The runs below search for the biaxial strain in the (0001) plane that gives Ge2Sn (P3m1) a density of 5.426 g/cm³, allowing 0.010 g/cm³ either way. They were done with PBE in VASP. Calculations exist at -2.25, -1.5, -0.75 and 0 %. Settings in between were not run.

Starting at 0 %, the calculation gives 5.234 g/cm³. The value so far is too low. Since stretching a crystal usually lowers its density, the next run uses −1.5 %, which gives 5.358 g/cm³. Following a straight line through the two most recent runs, the target would be met at roughly −2.32 %. At −2.25 %, the nearest setting, the result is 5.424 g/cm³. That lies close enough to the target of 5.426 g/cm³, so no further runs are needed.